My question here is simple: what biaxial strain in the (100) plane brings the density of CuAg2Sn (Pmn2_1) to 9.16 g/cm³, give or take 0.01 g/cm³? To find out, I ran MACE-MPA-0 calculations in MACE. The settings available to me were limited to -1.6, -0.8, 0, +0.8 and +1.6 %.

The first calculation, at 0 %, comes out at 9.29 g/cm³.

So far the value was too high. It is well established that stretching a crystal usually lowers its density, so the next setting to try was +1.6 %, and it gave 9.16 g/cm³. Since this is within the tolerance, there was no need for another run.